For La2ScFeO6 (P4/mmm), we search for the pressure that yields a density of 6.866 g/cm³, allowing a deviation of 0.060 g/cm³. Each trial is a calculation with PBE in the unnamed code. Runs can be made at 0, 5, 10 and 20 GPa, but not at values in between or beyond these.

At 0 GPa, the initial run gives a value of 6.327 g/cm³. The result up to this point is too low. It is known that pressure raises the density, so the setting has to be shifted accordingly, and with 5 GPa the calculation gives 6.511 g/cm³. Drawing a straight line through the two latest results, we expect the target near 14.6 GPa. We therefore run at 10 GPa, the closest setting available, and obtain 6.677 g/cm³. A linear estimate from the last two runs places the target at roughly 15.7 GPa, so the next run is at the nearest available setting, 20 GPa. It gives 6.973 g/cm³. Although the target of 6.866 g/cm³ lies between the results for 10 GPa and 20 GPa, which are neighbours among the available settings, neither result is within the tolerance, so no setting meets the requirement. The nearest is 20 GPa, giving 6.973 g/cm³. Interpolating linearly between the two suggests that the target would be reached at roughly 16.4 GPa.